We want the volume per atom of LiTiS2 (P-3m1) at 16.078 Å³, within 0.030 Å³, and need the biaxial strain in the (11-20) plane that gets us there. Method: r2SCAN, program: the unnamed code. The available settings are limited to -0.8, 0, +0.8 and +1.6 %, and the answer must be sought among these.

First run at -0.8 %: 15.672 Å³. With the value too low and knowing that stretching a crystal usually gives it more volume, we step over to 0 %. That run gives 15.871 Å³.

Going by a linear estimate, about +0.83 %. The nearest setting is +0.8 %, giving 16.074 Å³. That matches 16.078 Å³ within the tolerance. Search finished.